Here the question was which of 11 crystals of space group P4/mmm reaches a Sommerfeld coefficient of 4.8 mJ/(K²·mol of atoms), to within 0.4 mJ/(K²·mol of atoms). The candidates were done one after another with PBEsol+DMFT in w2dynamics. For the crystal structures, a relaxation with another method, PBEsol, was done first. DMFT describes the paramagnet at 600 K. Earlier calculations give the quasiparticle mass enhancement for every candidate, listed here:

```
candidate    mass enhancement
ZrGa5Co                  1.09
V3Mo                     1.30
Al2GaCo3                 1.41
NiAu2Sn                  1.40
Sc2InCo                  1.56
Fe2Ni2Ir5Si              1.87
MnFeIr6                  1.66
Co2NiAg                  4.78
Sc2GaCo                  1.58
Sc2AlCo                  1.57
CrPt                     2.81
```

Among crystals of space group P4/mmm, a larger quasiparticle mass enhancement has mostly gone with a larger Sommerfeld coefficient in earlier results. I used that to guide the choice.

The first candidate is ZrGa5Co, and its Sommerfeld coefficient comes out at 1.0 mJ/(K²·mol of atoms). That is too low, so the next candidate should have a larger quasiparticle mass enhancement: Sc2InCo, with a quasiparticle mass enhancement of 1.56. It gives 2.5 mJ/(K²·mol of atoms). The last two results, joined by a straight line, reach the target at a quasiparticle mass enhancement near 2.28. Fe2Ni2Ir5Si is the nearest remaining candidate, at 1.87, and comes out at 4.7 mJ/(K²·mol of atoms). That is close enough to 4.8 mJ/(K²·mol of atoms), so the search stops with this crystal.